The mean nearest-neighbour distance of BaTaO3 (cubic perovskite) as a function of biaxial strain in the (111) plane

For BaTaO3 (cubic perovskite), we seek the biaxial strain in the (111) plane at which the mean nearest-neighbour distance equals 2.1892 Å within 0.0010 Å, using PET-OMAD-S calculations in UPET. For reference, the available settings are -1.5, 0, +1.5 and +3 %, and no others.

At 0 %, the first calculation yields 2.2061 Å. The current value is too high. From physics, stretching a crystal usually moves its atoms apart, so the search steps to -1.5 %. This gives 2.1896 Å. That is close enough to the target of 2.1892 Å, and the search stops here.